Dependence of the volume per atom of GeTe (R3m) on biaxial strain in the (0001) plane

We determine the biaxial strain in the (0001) plane at which the volume per atom of GeTe (R3m) reaches 26.076 Å³, within 0.060 Å³, using PBEsol calculations in VASP. Calculations are available only at -2, -1, 0, +1 and +2 %.

A first run at 0 % returns 26.179 Å³.

It is known that stretching a crystal usually gives it more volume. As the result was too high, the search moved to -1 % and obtained 25.898 Å³. The target of 26.076 Å³ lies between the results for -1 % and 0 %, which are neighbouring settings, but neither is within the tolerance. The closer one is 0 %, with 26.179 Å³. Linear interpolation between the two reaches the target at about -0.4 %.